**Biaxial strain in the (0001) plane as a means of setting the volume per atom of Zn3SeS2 (P3m1)**

Using LAMMPS and Stillinger-Weber, a series of runs was performed on Zn3SeS2 (P3m1) to locate the biaxial strain in the (0001) plane at which its volume per atom equals 20.53 Å³ within 0.05 Å³. Calculations are available only at -4.5, -3, -1.5 and 0 %.

At 0 %, the initial calculation yields 20.87 Å³. So far the value is too high. It is known that stretching a crystal usually gives it more volume. The search therefore continues with -3 %, and the result is 20.22 Å³. Fitting a straight line to the two most recent points suggests about -1.6 %. The closest setting that can be used is -1.5 %, where the result is 20.53 Å³. The tolerance is satisfied with this run, which concludes the search after three runs.